**Band gap across crystals that contain gallium: locating a wanted value**

Which of 15 crystals that contain gallium has a band gap of 0.873 eV, within 0.100 eV? We answer this by calculating the band gap with r2SCAN in VASP 6.6.1, one candidate after the other. The relaxation of the structures was carried out with PBEsol, before the calculations reported here.

For every candidate, the mean atomic mass is known beforehand and given below.

```
candidate     structure  mean atomic mass (u)
La2ScGaO6        P4/mmm                    49
Ga2In2Sb3As         R3m                   101
AlGa2InAs2P2         Pm                    62
SrYGa8             C2/m                    73
GaIn3O6              R3                    51
Ga4SbN3            Amm2                    55
Rb2KGaF6          Fm-3m                    39
ScGa2InB4N8          C2                    28
ScAl2GaN4         P-42m                    28
GaInCu2O4         P-3m1                    47
AlGaInBiSb4         I-4                   113
Ga2Rh5As           Pbam                    91
Ti3Ga2Ni3B         Amm2                    52
AlGaIn2Se6        P-6m2                    80
Ga2InAs2P         I-4m2                    73
```

The search is guided by a trend seen in earlier results for crystals that contain gallium. Those with a higher mean atomic mass mostly have a smaller band gap.

1. The first candidate is AlGa2InAs2P2, and its band gap comes out as 1.290 eV.
2. The result is above the target. We move to a crystal with a higher mean atomic mass, Ga2InAs2P at 73 u, and obtain 0.889 eV.

This crystal therefore meets the target of 0.873 eV, and the search is complete after two runs.